### Looking through crystals that contain selenium for a set value of mean nearest-neighbour distance

The question: which of 12 crystals that contain selenium has a mean nearest-neighbour distance of 2.4244 Å, within 0.0200 Å? We calculate the mean nearest-neighbour distance with PBE+D3(BJ) in GPAW 26.7.0, one candidate at a time. Here are the candidates with their known mean atomic mass:

\begin{tabular}{lr}
\hline
candidate & mean atomic mass (u) \\
\hline
WMo3Se2S6 (Pmm2) & 68.5 \\
W4SeS7 (P3m1) & 86.6 \\
Cr4Te3Se (P4mm) & 83.7 \\
TaNbW2Se4S4 (P-6m2) & 90.5 \\
Sb3AsTe5Se (Cm) & 115.7 \\
ZrSeS (P6\_3mc) & 67.4 \\
HfSnTeSe3 (Cm) & 110.3 \\
NbPtTe2Se2 (P3m1) & 116.9 \\
HfPtSe2S2 (P-3m1) & 99.3 \\
ZrHf3Se5S3 (P3m1) & 93.1 \\
Al2AsPSe4S4 (P-4) & 50.3 \\
Bi2Te2Se (P2/m) & 150.4 \\
\hline
\end{tabular}

Among crystals that contain selenium, a higher mean atomic mass mostly goes with a larger mean nearest-neighbour distance, according to earlier results. That helps us pick the next candidate.

1. The first candidate is HfSnTeSe3, and its mean nearest-neighbour distance comes out as 2.7208 Å.
2. Above the target, so we choose WMo3Se2S6, whose mean atomic mass of 68.5 u is lower, and obtain 2.4199 Å.

That matches 2.4244 Å within the tolerance, so this crystal is our answer.